This section seeks, among 14 crystals of three elements, one whose minimum direct gap is 5.20 eV within 0.20 eV. Each candidate is calculated in turn with PBE in SIESTA. The following table gives the known mean atomic mass of every candidate.

| candidate | structure | mean atomic mass (u) |
|---|---|---|
| Ga4AsP3 | R3m | 55.8 |
| TiCu4S4 | I-42m | 47.8 |
| BiAsO4 | I4_1/a | 58.0 |
| Zr4HfO10 | I4/m | 46.9 |
| LuNbO4 | P-4m2 | 55.3 |
| MgCdF4 | Cmmm | 35.5 |
| Al3B2P5 | Imm2 | 25.7 |
| ScGa3O6 | Cm | 35.0 |
| ZrHfSe4 | Pmmn | 97.6 |
| MgBe3O4 | Amm2 | 14.4 |
| Ca2Sc2O5 | Ima2 | 27.8 |
| ZrSiGe2 | R3m | 66.1 |
| MgCd4S5 | R3m | 63.4 |
| Y2SeO2 | P-3m1 | 57.8 |

For crystals of three elements, earlier results indicate that a higher mean atomic mass usually comes with a smaller minimum direct gap. The search uses this as a guide.

1. A first calculation for Y2SeO2 yields 2.64 eV.
2. To bring the value up, the next candidate is Al3B2P5, whose mean atomic mass is lower at 25.7 u. The result is 0.56 eV.
3. Against the rule of thumb, Al3B2P5 lands further from the target, which shows that mean atomic mass alone does not decide the outcome. The search goes on. Next comes MgBe3O4, chosen for its lower mean atomic mass of 14.4 u because the last result was too low, and it yields 5.26 eV.

This crystal is therefore the one that was sought.